## La4NiPdO8 (C2/m): adjusting the pressure to reach a given volume per atom

In this exercise we ask at which pressure the volume per atom of La4NiPdO8 (C2/m) reaches 14.210 Å³, within 0.040 Å³. We answer the question with PBE calculations in the unnamed plane-wave code. The calculations in this exercise can only be run at the following settings: 0, 1.5, 3 and 4.5 GPa.

The first calculation, at 0 GPa, yields 15.050 Å³. Our current result is too high, and we know that pressure lowers the volume per atom. This tells us which side of the range to search, and the next run, with 3 GPa, gives 14.446 Å³. A linear estimate from the last two runs puts the target at roughly 4.2 GPa. The nearest setting available is 4.5 GPa, which gives 14.214 Å³. The result is within the accepted tolerance, so we can stop.